Which of 13 crystals that contain sulfur has a density of states at the Fermi level of 0.25 states/eV per atom, give or take 0.02 states/eV per atom? To answer this, we calculate the density of states at the Fermi level of one candidate after another, using PBE in CP2K. The crystal structures used here had been relaxed beforehand with PBE+D3(BJ). Below you find the mean atomic mass of each candidate, taken as known before the search starts.

| candidate | structure | mean atomic mass (u) |
|---|---|---|
| NbPtSe2S2 | P2/m | 85 |
| TiSeS | C2/m | 53 |
| TiSeS | P-3m1 | 53 |
| TaWTe2S2 | P3m1 | 114 |
| NbMoSe2S2 | P-6m2 | 68 |
| NbPtS4 | P2/m | 69 |
| VSeS | P-3m1 | 54 |
| Re2SeS3 | P3m1 | 91 |
| VW2Se2S4 | Cm | 78 |
| ReMoSe2S2 | P-6m2 | 84 |
| TaPtS4 | P2/m | 84 |
| NbWTe2S2 | P3m1 | 99 |
| NbW2Se2S4 | Cm | 83 |

Earlier results for crystals that contain sulfur show that those with a higher mean atomic mass mostly have a higher density of states at the Fermi level, and we use this to guide the choice of candidates. We begin the search with TiSeS (C2/m), obtaining a density of states at the Fermi level of 0.21 states/eV per atom. Too low. A crystal with a higher mean atomic mass should bring us closer, so we try VSeS with 54 u, which gives 0.22 states/eV per atom. Since we are below the target, the next candidate should have a higher mean atomic mass. We choose NbPtS4, whose mean atomic mass is 69 u, and get 0.69 states/eV per atom. The result lies above the target. Following the rule of thumb, we pick a crystal whose mean atomic mass is lower, namely NbMoSe2S2 (68 u), and obtain 0.50 states/eV per atom. The results collected so far, read together with the rule behind the search, place the mean atomic mass of the wanted crystal between 54 u and 68 u. Since no candidate that remains untried has a mean atomic mass in that interval, the search stops here. The nearest value came from VSeS, which gave 0.22 states/eV per atom.